Which pressure brings the density of NaCl (rock salt) to 2.47 g/cm³, within 0.03 g/cm³? Calculations with SCAN, done in VASP 6.6.1, settle this. Runs are possible only at 0, 2, 4, 6 and 8 GPa.

First run at 0 GPa. Result: 2.26 g/cm³. The value is too low. We know that pressure raises the density. So we move to 2 GPa. The result is 2.39 g/cm³. Drawing a straight line through the last two results points to about 3.2 GPa. The next run is at 4 GPa, the nearest possible. It gives 2.52 g/cm³. The search ends without a match. The target 2.47 g/cm³ lies between the results for 2 GPa and 4 GPa. These are neighbouring settings. Both results miss the tolerance. Setting 4 GPa comes closest, at 2.52 g/cm³. Linear interpolation gives about 3.2 GPa.